**Crystals that contain titanium: selection by Young's modulus**

Which of 12 crystals that contain titanium has a Young's modulus of 137.08 GPa, within 10.00 GPa? To answer this, the Young's modulus is calculated for one candidate at a time with PET-OMat-S in UPET. Values of the mean nearest-neighbour distance, taken from earlier calculations, are shown for every candidate in the table.

\begin{tabular}{lrr}
\hline
candidate & structure & mean nearest-neighbour distance (Å) \\
\hline
Ti2Nb3CrN6 & Cm & 2.10 \\
Ti2AlSb & Pmmm & 2.83 \\
Ti2NbCo4Ag & P2/m & 2.49 \\
ZrTiVN3 & P3m1 & 2.15 \\
Ti5MoN6 & C2/m & 2.10 \\
HfTiTe2 & P-62m & 2.85 \\
TiCoNiMo & F-43m & 2.56 \\
TiTa3Si4 & Pm-3m & 2.57 \\
TiCdCu2Te4 & I-42m & 2.64 \\
TiPdTe4 & P-3m1 & 2.75 \\
TiNiPt & Imm2 & 2.62 \\
Ti6TaNbSi8 & Fmmm & 2.60 \\
\hline
\end{tabular}

Among crystals that contain titanium, a larger mean nearest-neighbour distance has mostly gone with a lower Young's modulus in earlier results. The choice of candidate follows this.

1. The first candidate is Ti5MoN6, with a calculated Young's modulus of 361.09 GPa.
2. This is too high, so a crystal with a larger mean nearest-neighbour distance comes next: TiCdCu2Te4, whose mean nearest-neighbour distance is 2.64 Å. It gives 33.56 GPa.
3. According to a linear estimate from the last two results, the target corresponds to a mean nearest-neighbour distance of about 2.47 Å. The nearest remaining candidate is Ti2NbCo4Ag, at 2.49 Å, which yields 135.92 GPa.

That crystal meets the target of 137.08 GPa, and the search stops here.